For Ta3W2C5 (Immm), runs with MACE-MPA-0 in MACE search for the biaxial strain in the (001) plane that brings the strain normal to the plane to −0.6 %, within 0.1 %. At settings other than -1, -0.5, +0.5 and +1 %, no runs can be done.

The search begins at −0.5 %, with a result of 0.5 %. So far the result is too high. Because a crystal that is stretched in a plane usually gets thinner across it, the search turns to +1 %. The run there gives −0.9 %. Drawing a straight line through the last two points puts the target near +0.68 %, so +0.5 % comes next and gives −0.4 %. Outcome: no setting qualifies. The target, −0.6 %, sits between the results for the adjacent settings +0.5 % and +1 %, and both miss the tolerance. Best is +0.5 %, at −0.4 %. A linear estimate places the target near +0.70 %.